Matching a required maximum zone-centre phonon frequency without LO shift within crystals of space group P-4m2

Which of 12 crystals of space group P-4m2 has a maximum zone-centre phonon frequency without LO shift of 166.09 cm⁻¹, within 20.00 cm⁻¹? Maximum zone-centre phonon frequency without LO shift is calculated for one candidate at a time with SevenNet-l3i5 in SevenNet. The volume per atom of each candidate is known from earlier calculations:

| candidate | volume per atom (Å³) |
|---|---|
| ZrHfTa2O8 | 11.2 |
| Rb3K3Au2O2 | 32.8 |
| LuTaO4 | 11.2 |
| Zn5CuO6 | 12.3 |
| ZrHfGe2O8 | 11.0 |
| TaSiC2 | 12.4 |
| GaInSb2 | 33.1 |
| TlNiSb2 | 29.1 |
| HfTi2NbO8 | 10.7 |
| Al3AgAs2Se2 | 24.6 |
| TaVO4 | 10.2 |
| Ga3InN4 | 12.8 |

Among crystals of space group P-4m2, a larger volume per atom has mostly gone with a lower maximum zone-centre phonon frequency without LO shift in earlier results, and the search uses this. The first candidate is LuTaO4. Its maximum zone-centre phonon frequency without LO shift is 675.81 cm⁻¹. Above target. A candidate with a larger volume per atom is taken: GaInSb2, volume per atom = 33.1 Å³, giving 177.69 cm⁻¹. This crystal is the one that was looked for.